The question is simple: for which biaxial strain in the (0001) plane does the mean nearest-neighbour distance of La2SO2 (P-3m1) come to 2.5152 Å, within a margin of 0.0020 Å? Calculations with MACE-MPA-0 in MACE supply the answer. The calculations can only be run at a fixed set of settings, however: 0, +0.8, +1.6 and +2.4 %.

We begin at +0.8 %, which yields 2.5278 Å.

Too high, then. Since one result says nothing about the direction of change, a further run follows at +1.6 %, producing 2.5158 Å. The result is within the tolerance, so the search finishes after two runs.